# A screen of crystals of space group Pm-3n by volume per atom

Here the question is which of 12 crystals of space group Pm-3n gives a volume per atom of 17.3 Å³. A deviation of 0.3 Å³ is allowed. The volume per atom is calculated candidate by candidate, using r2SCAN in the unnamed code.

For each candidate, the mean atomic mass is known in advance. It is shown below.

| candidate | mean atomic mass (u) |
|---|---|
| Zr3Au | 117.66 |
| V3Au | 87.45 |
| Mo3Si | 78.98 |
| Ta3Si | 142.73 |
| Ta3Ge | 153.87 |
| Ti3Pd | 62.51 |
| Nb3Au | 118.92 |
| Nb3As | 88.41 |
| Tl3Au | 202.53 |
| Nb3Ir | 117.73 |
| GaMo3 | 89.39 |
| Ta3Sn | 165.39 |

For crystals of space group Pm-3n, earlier results link two properties. When the mean atomic mass is higher, the volume per atom is mostly larger. The search follows this trend. The first candidate is Ta3Si. Its volume per atom comes out at 16.6 Å³. The value falls short. So the search moves to a higher mean atomic mass. Next is Ta3Ge, with 153.87 u. It yields 17.0 Å³. The value lies within the tolerance. The crystal we wanted has been found.